Among 12 crystals that contain magnesium, we look for one whose minimum direct gap is 2.203 eV, to within 0.060 eV. Each candidate is calculated in turn with HSE06@PBE, using GPAW. All crystal structures were first relaxed with a different method, namely PBEsol, and then used in these calculations. For every candidate the mean atomic mass is already known, and the table below lists it.

```
candidate,mean atomic mass (u)
Mg4CdO5 (Cm),29.0
Mg2ZnTe3 (I-4m2),82.8
Mg2Zn3CdO6 (P3m1),37.8
MgCdSe2 (I-42d),73.7
MgZn3O4 (P-43m),35.6
Mg4Hf2SiGeN8 (P1),41.7
Mg3CdSe2S2 (Cmm2),50.9
MgZn2SeS2 (I-4m2),49.7
MgAg2SiSe4 (I-4),73.0
Mg5SnO6 (Cm),28.0
Mg4PNCl2 (I-4m2),26.6
MgPb2SeS2 (P-3m1),97.0
```

Among crystals that contain magnesium, a higher mean atomic mass has mostly gone together with a smaller minimum direct gap in earlier results, and the search makes use of this. Starting with MgPb2SeS2, we find a minimum direct gap of 1.226 eV. To bring the value up, we move to a lower mean atomic mass and take MgAg2SiSe4, at 73.0 u. The calculation gives 2.136 eV. The result lies below the target. We therefore turn to a crystal with a lower mean atomic mass, namely Mg3CdSe2S2 (50.9 u), and obtain 3.132 eV. At this point the search ends without a match. The results so far, together with the rule that guided the search, indicate that the crystal we want should have a mean atomic mass between 50.9 u and 73.0 u. None of the untried candidates falls in that range. The closest result came from MgAg2SiSe4, at 2.136 eV.